### Biaxial strain in the (010) plane and the volume per atom of Ba3SrMo4O16 (P1): locating a target value

Find the biaxial strain in the (010) plane for which the volume per atom of Ba3SrMo4O16 (P1) equals 16.06 Å³, within 0.02 Å³. The calculations use PET-OMAD-S and run in UPET. A calculation is possible at -0.75, 0, +0.75 and +1.5 %, but at no other setting.

Start with 0 %. The calculation returns 15.92 Å³. The value so far is too low. We know that stretching a crystal usually gives it more volume. So the next setting is +1.5 %, on the side this points to. It gives 16.18 Å³.

The last two runs define a straight line. On it, the target lies at roughly +0.81 %. The closest setting we can use is +0.75 %, which gives 16.05 Å³. With 16.05 Å³, the run at +0.75 % meets the target. The search is over after three runs.